Among 8 crystals that contain titanium, we look for one with a density of states near the Fermi level of 0.438 states/eV per atom, within 0.010 states/eV per atom. We calculate candidates one by one with PBEsol in GPAW with local orbitals. The structures come from an earlier relaxation with r2SCAN.

We already know the mean atomic mass of every candidate, as the table shows.

| candidate | mean atomic mass (u) |
|---|---|
| ZrTiS4 (R-3m) | 44.6 |
| TiTaCu6 (Pmm2) | 76.3 |
| TiPtGe2 (Pmc2_1) | 97.1 |
| TiTaSi2 (P-6m2) | 71.2 |
| TiTaW6 (Pmmm) | 166.5 |
| TiAu4 (I4/m) | 167.1 |
| TiIr (CsCl type) | 120.0 |
| TiAlCuPt (F-43m) | 83.4 |

Among crystals that contain titanium, a higher mean atomic mass mostly goes with a higher density of states near the Fermi level, according to earlier results. This guides our next pick. First we calculate TiTaW6, which gives a density of states near the Fermi level of 0.504 states/eV per atom. That is too high, so we turn to a crystal with a lower mean atomic mass: TiIr, with 120.0 u. It gives 1.705 states/eV per atom. The result for TiIr moves away from the target, against the rule of thumb, so the mean atomic mass does not decide everything. We need a lower value, so we choose TiTaSi2, with a lower mean atomic mass of 71.2 u. Its result is 0.438 states/eV per atom. This crystal meets the requirement, and we end the search.